# Finding a crystal with a given mean nearest-neighbour distance among crystals that contain nitrogen

Here is our question. Which of 9 crystals that contain nitrogen has a mean nearest-neighbour distance of 1.631 Å, within 0.020 Å? We calculate the mean nearest-neighbour distance for one candidate at a time, using PET-MAD-S 1.6+D3(BJ) in UPET.

The mean atomic mass does not need to be calculated. The table below gives it for every candidate.

```
candidate          mean atomic mass (u)
Al5GaN6 (Cm)                      24.06
ZnMoN2 (P6_3/mmc)                 47.34
AlB5N6 (Amm2)                     13.76
ScAlInN3 (P2_1)                   38.13
AsPI4N2 (Cm)                      80.19
Ge2SiN4 (P2_1/m)                  32.77
Sc3Al2InN6 (Cm)                   32.31
Al5BN6 (R3)                       19.15
MgZnNF (P-6m2)                    30.67
```

Earlier work on crystals that contain nitrogen gives us a hint. If the mean atomic mass is higher, the mean nearest-neighbour distance is mostly larger as well. We follow this hint when choosing.

The first candidate is MgZnNF. Its mean nearest-neighbour distance comes out as 2.017 Å. The result is above what we want. We turn to Al5BN6, which has a lower mean atomic mass of 19.15 u. Its calculation gives 1.755 Å. The value lies above the target. The next candidate should have a lower mean atomic mass. AlB5N6 has 13.76 u, and it gives 1.469 Å. This search ends without finding the wanted crystal. The results so far narrow the mean atomic mass down to a range. The search rule narrows it in the same way. That range runs from 13.76 u to 19.15 u. No untried candidate has a mean atomic mass inside it. The closest we came was Al5BN6, at 1.755 Å.